Searching among crystals of space group Cmc2_1 for a given band gap

Which of 9 crystals of space group Cmc2_1 has a band gap of 3.48 eV, within 0.20 eV? To find out, the band gap is calculated with r2SCAN+rVV10 in VASP 6.6.1 for one candidate at a time. Geometries were taken from an earlier relaxation with PBE. The following table gives the mean atomic mass, known already, for all candidates.

| candidate | mean atomic mass (u) |
|---|---|
| WP2 | 81.93 |
| TaAlO4 | 45.32 |
| NbAlO4 | 30.65 |
| Cs2Se3 | 100.55 |
| LaTaO4 | 63.98 |
| PdPt2Se3 | 122.25 |
| ScTaO4 | 48.32 |
| PdPt2Te3 | 146.56 |
| MgTi2O5 | 25.00 |

Previous results for crystals of space group Cmc2_1 indicate that a higher mean atomic mass mostly comes with a smaller band gap. Candidates are chosen with this in mind.

1. The first candidate is WP2, whose band gap comes out at 0.00 eV.
2. Below the target as it is, this result calls for a crystal with a lower mean atomic mass. The choice falls on NbAlO4, with 30.65 u, which gives 3.49 eV.

Since this falls within the tolerance, the search is complete and this crystal is the answer.